The search covers 12 crystals of four elements. Young's modulus is calculated successively with MACE-MPA-0+D3(BJ) in MACE 0.3.16 until a value within 8 GPa of 150 GPa is found.

Table: formation energy per candidate, from earlier calculations.

```
candidate	formation energy (eV/atom)
La2ZnSiO6 (P4/mmm)	-2.9865
ScBiSeO2 (I4mm)	-2.0967
Zn2Cd4SeS5 (P3m1)	-0.6886
Na2CaZrO4 (P-1)	-2.8595
Sb2SeSI2 (Pmn2_1)	-0.5328
ZrTiSe2S2 (P3m1)	-1.3709
Cd8Te6SeS (Pmm2)	-0.4134
Ba3Zr2TiO9 (P-3m1)	-3.4141
Sc2SiSnO7 (Cm)	-2.9851
ZnHgTeSe (R3m)	-0.2747
CaZrAl2O6 (P4/mmm)	-3.1475
Si3Ge6SnPb2 (P31m)	0.1869
```

For crystals of four elements, earlier results indicate that the Young's modulus is mostly lower where the formation energy is higher. Candidates are selected accordingly. The search starts with Ba3Zr2TiO9, which gives 229 GPa. The value is too high. ScBiSeO2, whose formation energy is higher at -2.0967 eV/atom, is calculated next and gives 53 GPa. A straight line through the last two results puts the target at a formation energy of about -2.8228 eV/atom. Of the candidates left, Na2CaZrO4 comes nearest, at -2.8595 eV/atom, and it gives 147 GPa. The crystal sought has been found, after three runs.